My target is a density of 12.65 g/cm³ for WB2 (P6_3/mmc), with a tolerance of 0.02 g/cm³. I vary the biaxial strain in the (10-10) plane and calculate each setting with PET-MAD-S 1.6 in UPET 0.3.1. For this question I am limited to the settings -1, -0.5, 0, +0.5 and +1 %, and I cannot place runs between them.

My first calculation was at +0.5 %. The result is 12.39 g/cm³. The value so far was too low. Since stretching a crystal usually lowers its density, I moved to 0 %, on the side this points to, and obtained 12.47 g/cm³. Fitting a line to the last two runs puts the target at about −1.12 %, so I went to −1 % as the nearest setting. It gives 12.65 g/cm³. This result lies within the tolerance, and I ended the search at this point.